Which of 14 crystals of space group R-3c has a band gap of 3.6 eV, within 0.2 eV? The band gap is calculated for one candidate at a time with WC in GPAW 26.7.0. Before these calculations, the structures were relaxed with PBEsol.

The candidates and their known mean atomic masses:

<table>
<tr><th>candidate</th><th>mean atomic mass (u)</th></tr>
<tr><td>Ca4PdSe6</td><td>67.32</td></tr>
<tr><td>Al2O3</td><td>20.39</td></tr>
<tr><td>CdGeO3</td><td>46.61</td></tr>
<tr><td>Ga2O3</td><td>37.49</td></tr>
<tr><td>LiBiO3</td><td>52.78</td></tr>
<tr><td>ZnCO3</td><td>25.08</td></tr>
<tr><td>Ca4PdO6</td><td>32.98</td></tr>
<tr><td>LuWAs3</td><td>116.72</td></tr>
<tr><td>YAlO3</td><td>32.78</td></tr>
<tr><td>LaFeO3</td><td>48.55</td></tr>
<tr><td>LiNO3</td><td>13.79</td></tr>
<tr><td>ScBO3</td><td>20.75</td></tr>
<tr><td>Fe2O3</td><td>31.94</td></tr>
<tr><td>LiTaO3</td><td>47.18</td></tr>
</table>

Earlier results for crystals of space group R-3c show that those with a higher mean atomic mass mostly have a smaller band gap. This guides the choice. We begin with Al2O3. Its band gap comes out as 6.1 eV. Since the value exceeds the target, we pick LiBiO3, with a higher mean atomic mass of 52.78 u. Its result is 0.7 eV. A linear estimate from the last two results places the target near a mean atomic mass of 35.39 u. The closest candidate left is Ga2O3, at 37.49 u, which yields 2.7 eV. Drawing a straight line through the last two points gives a mean atomic mass of about 30.61 u for the target. Fe2O3, with 31.94 u, is the nearest remaining candidate and gives 0.0 eV. The result for Fe2O3 moved away from the target, against the rule of thumb, so the mean atomic mass is not all that counts. The search continues. Since the value falls short of the target, we pick ScBO3, with a lower mean atomic mass of 20.75 u. Its result is 4.2 eV. A straight line through the two latest results reaches the target at a mean atomic mass near 22.35 u. ZnCO3 has the closest mean atomic mass of the remaining crystals, 25.08 u, and yields 3.6 eV. This crystal is the one that was looked for, so the search ends after six runs.